**Determination of the biaxial strain in the (0001) plane yielding a specified minimum direct gap for ScInN2 (R-3m)**

For ScInN2 (R-3m), the biaxial strain in the (0001) plane that brings the minimum direct gap to 2.18 eV within 0.02 eV was sought through calculations with PBE in Quantum ESPRESSO. Results can be obtained at -2.4, -1.2, 0, +1.2 and +2.4 %, and at no other settings.

The calculation at +2.4 %, the first of the series, gave 1.97 eV. With the first run placed at the end of the range and its value found to be too low, the settings on one side were excluded. The calculation at 0 % followed and gave 2.36 eV. A straight line through the last two runs reaches the target at about +1.1 %. The nearest available setting, +1.2 %, gave 2.17 eV. As this falls within the tolerance, no further settings were examined.

All runs are summarized below in chronological order.

\begin{tabular}{lr}
\hline
strain (\%) & minimum direct gap (eV) \\
\hline
2.4 & 1.97 \\
0 & 2.36 \\
1.2 & 2.17 \\
\hline
\end{tabular}